Biaxial strain in the (0001) plane needed to reach a target minimum direct gap for ZrS2 (R-3m)

Sought here is the biaxial strain in the (0001) plane that gives ZrS2 (R-3m) a minimum direct gap of 1.834 eV within 0.007 eV. The values come from r2SCAN+D3(BJ) in the unnamed code. Sampling is restricted to -1, -0.5, 0, +0.5 and +1 %, with nothing in between.

With 0 % as the starting point, the value is 1.799 eV. One point cannot show which way raises the value, so a second run is made at -1 %: 1.874 eV. By a linear estimate, the target lies at about -0.47 %. Running at the nearest setting, -0.5 %, yields 1.836 eV. The target of 1.834 eV is met within the tolerance, and the search is complete after three runs.